This record covers a search among 13 crystals that contain silicon for a heat capacity at 300 K of 22.1 J/(K·mol of atoms) within 0.2 J/(K·mol of atoms). The heat capacity at 300 K of each candidate was calculated individually, using PET-OMAD-S in UPET. The table below gives the known mean atomic mass for every candidate.

```
candidate     structure  mean atomic mass (u)
ScHfCo4Si4         Cmmm                 57.15
ZnCu2SiSe4        I-42m                 67.06
SiGe7             P-43m                 67.06
Hf3SiO8            Immm                 57.63
TaSiBi           P4/nmm                139.34
SiSn        zinc blende                 73.40
Si7Ge              Amm2                 33.65
Si3Ge              P3m1                 39.22
NbPdSi             Pnma                 75.80
Sc2Si2O7           C2/m                 23.46
Si2GeSn           P-4m2                 61.88
HfBeSi         P6_3/mmc                 71.86
RuOs3Si4          Im-3m                 98.01
```

The candidates were ordered using a trend found in earlier results for crystals that contain silicon: those with a higher mean atomic mass mostly had a higher heat capacity at 300 K. The first candidate was ScHfCo4Si4, with a heat capacity at 300 K of 21.4 J/(K·mol of atoms). Since the value fell short of the target, ZnCu2SiSe4 was chosen for its higher mean atomic mass of 67.06 u. The result was 23.3 J/(K·mol of atoms). The last two results, joined by a straight line, indicated a mean atomic mass of roughly 60.80 u. The next candidate was Si2GeSn (61.88 u), giving 22.1 J/(K·mol of atoms). This crystal matched the requirement, and the search ended after three runs.